We determine at what strain along [010] under uniaxial stress the minimum direct gap of K2NaGaP2 (Ibam) comes to 1.90 eV within a tolerance of 0.01 eV. The calculations are carried out with HSE06@PBE in GPAW. The crystal structures were taken from an earlier relaxation with PBE. Within the present set of calculations, the setting can take only the values -3, -1.5, 0, +1.5 and +3 %, and values in between are not accessible.

At 0 %, the starting point of the search, the result is 2.01 eV. The first value is above the target, and to learn which direction to take, we perform a second run at +3 %, where the result is 1.90 eV. This lies within the tolerance around the target of 1.90 eV, so the search ends here after two runs.